This section follows a search for the biaxial strain in the (0001) plane that gives ZrWN2 (P-6) a density of 10.88 g/cm³, within 0.02 g/cm³, the density being calculated with PET-OMat-S in UPET 0.3.1. Runs are possible at no settings other than -3, -2, -1 and 0 %, so the question can be answered only to within the spacing of this set.

Starting at 0 %, one obtains 10.58 g/cm³. It is known that stretching a crystal usually lowers its density. With the current value too low, this fixes the side on which the search must continue, and the run with -2 % returned 10.89 g/cm³. The value is within the tolerance, so the search stops at this point.